### How the volume per atom sets the band gap of GaN (zinc blende)

At which volume per atom does the band gap of GaN (zinc blende) reach 1.71 eV, within 0.03 eV? We answer this with RPBE calculations in VASP. Runs can be carried out at 11.444, 11.673, 11.902, 12.03 and 12.131 Å³ but not in between or beyond these settings.

A first calculation at 11.444 Å³ yields 1.78 eV.

Next came 11.673 Å³, which gave 1.65 eV. It was chosen because the first run, made at the outermost setting, had produced a value that was too high, leaving only the settings on one side.

The target of 1.71 eV falls in the gap between two neighbouring settings, 11.444 Å³ and 11.673 Å³. Since neither result is within the tolerance, there is no setting to report. The best available is 11.673 Å³, which gives 1.65 eV, and a linear estimate between the two places the target at about 11.57 Å³.